Finding the share of Ba replaced by Ca that gives Ba6NaLiN2 (P-6m2) the wanted volume per atom

The volume per atom of Ba6NaLiN2 (P-6m2) should come to 32.07 Å³, within 0.60 Å³. I searched for the share of Ba replaced by Ca that does this, using PET-OMAD-S in UPET. We can only run it at 0, 16.7, 66.7, 83.3 and 100 %.

I started at 0 %. That gave 39.75 Å³. The value from the first run was too high, and that run already used an extreme setting. So the search can only go one way. 66.7 % comes next and gives 32.36 Å³. This lies within the tolerance of the target. The search took two runs.